The question: at which pressure does the density of states near the Fermi level of WMoBr2N2 (P-6m2) reach 0.56 states/eV per atom, within 0.01 states/eV per atom? Calculations with LDA in SIESTA answer it. These calculations use structures that were relaxed with PBE+D3(BJ). Runs are available only at 0, 5, 10, 15 and 20 GPa.

We begin at 5 GPa. The result is 0.64 states/eV per atom. The value lies above the target. One point does not fix the direction. So we try 10 GPa next, which gives 0.60 states/eV per atom.

The last two runs define a straight line. That line hits the target at roughly 15.0 GPa. The run at 15 GPa, the nearest setting, gives 0.56 states/eV per atom. This meets the target within the tolerance. The search took three runs.

All runs so far are collected below in the order in which they were carried out.

```
pressure (GPa),DOS within 0.2 eV of the Fermi level (states/eV per atom)
5,0.64
10,0.60
15,0.56
```